At which biaxial strain in the (001) plane does the in-plane stress of FeNiB2 (Amm2) reach -11.604 GPa, within 1.000 GPa? We answer this with PBE calculations in VASP. The calculations can be run at -2.4, -1.2, +1.2 and +2.4 % and at no other settings.

The first run, at +2.4 %, gives 10.459 GPa.

More stretching needs more tensile stress. With the value so far too high, the search continues at +1.2 %, which yields 5.434 GPa.

A straight line through the two latest runs hits the target near -2.9 %, so the next run is at -2.4 %. It gives -12.002 GPa.

This matches the target of -11.604 GPa within tolerance. The search stops after three runs.